**Finding a target minimum direct gap among crystals of four elements**

This entry searches 12 crystals of four elements for a minimum direct gap of 1.37 eV, within 0.20 eV. Each candidate is calculated in turn with HSE03 in the unnamed plane-wave code. All calculations start from structures that had been relaxed with PBEsol.

The mean atomic mass is available for all candidates before the search. The list follows.

```
candidate           mean atomic mass (u)
Cs2YAgBr6 (Fm-3m)                     94
KLaTi2O6 (I-42m)                      37
Ga2InAsP2 (Imm2)                      65
GaIn3As2P2 (P-4m2)                    78
Sr2TiSnO6 (P4/mmm)                    44
AlGaIn2O6 (R3)                        42
Li2NbBiO6 (R-3)                       41
Ga2SiGeO7 (Cm)                        32
SrCaTi2O6 (P4/mmm)                    32
ZnCdHg4Se6 (Cm)                      121
InSbAsN (R3m)                         81
Pb4TeSe2S (P3m1)                     143
```

For crystals of four elements, the minimum direct gap mostly falls as the mean atomic mass rises. Earlier results show this. The choice of the next candidate follows it.

1. The search starts with SrCaTi2O6. The result is 3.43 eV.
2. Too high. InSbAsN is chosen next for its higher mean atomic mass of 81 u. The result is 0.85 eV.
3. Linear estimate from the last two results: mean atomic mass of about 71 u. Nearest remaining candidate: Ga2InAsP2, at 65 u. Result: 1.44 eV.

This crystal is the match. The search took three runs.